Using PBE in SIESTA, I look for the pressure at which the mean nearest-neighbour distance of InTe (rock salt) equals 3.01 Å, within 0.01 Å. You can choose among 0, 2, 4, 6 and 8 GPa, since these are the settings at which runs can be done.

My first run, at 0 GPa, gives 3.15 Å. The value so far is too high. Since pressure usually brings the atoms closer together, I know which side to search on, and I try 2 GPa next. It gives 3.11 Å. That step was in the right direction, though too small. At 4 GPa, further along, I get 3.07 Å.

The last step went the right way but not far enough, so I go further, to 6 GPa. This gives 3.04 Å. A straight line through the last two runs reaches the target at about 8.0 GPa. The nearest setting available is 8 GPa, and it gives 3.01 Å. That meets the target: at 8 GPa, the result is 3.01 Å, after five runs in total.